Goal for InP (zinc blende): find the biaxial strain in the (110) plane that gives a phonon-limited electron mobility at 300 K of 3689.39 cm²/(V s), to within 20.00 cm²/(V s). Runs are done in Quantum ESPRESSO 7.5 at the PBEsol level. For the mobility, the bands were fitted to HSE06 in VASP, and the electron–phonon couplings come from a GGA in Quantum ESPRESSO. The available settings are -2, -1, 0, +1 and +2 %, and no others can be run.

The first setting tried is −2 %, which gives 3487.88 cm²/(V s). Too low on the first run, which already used an extreme setting. The remaining choices all lie on one side. Trying −1 %: 3655.31 cm²/(V s). Continuing past the last setting, 0 % is tried and yields 3700.13 cm²/(V s). Target reached, and the search ends after three runs. Between the runs, the exact value of 3689.39 cm²/(V s) would be hit at roughly −0.24 %.